The search covers 15 crystals of space group P6mm. The target is a volume per atom of 16.8 Å³ with a tolerance of 0.6 Å³, and each candidate is calculated singly with PBE in VASP 6.6.1.

For each candidate the mean atomic mass is known in advance, as listed below.

```
candidate  mean atomic mass (u)
HfB5C2                    32.07
Be4Mo                     26.40
Sc2NF3                    26.82
BeB3N3                    11.92
ZnGe2N2                   47.73
Ga3InSe2                  80.32
Sn2TeO3                   68.84
Al3B2Sb                   37.39
In3SbTe2                 120.24
Si4F                      26.27
Be3Te                     38.66
PdB3                      34.71
CsH4                      27.39
In3PS3                    67.37
LiH5                       2.00
```

Earlier work on crystals of space group P6mm links the mean atomic mass to the volume per atom. Where the mean atomic mass is higher, the volume per atom is mostly larger as well. This guides the selection.

The search starts with Ga3InSe2, which gives 24.6 Å³. The result is above the target. Moving to a lower mean atomic mass leads to Be3Te, whose mean atomic mass is 38.66 u. The calculation gives 16.9 Å³. This is the crystal that was looked for. No further candidate needs to be examined.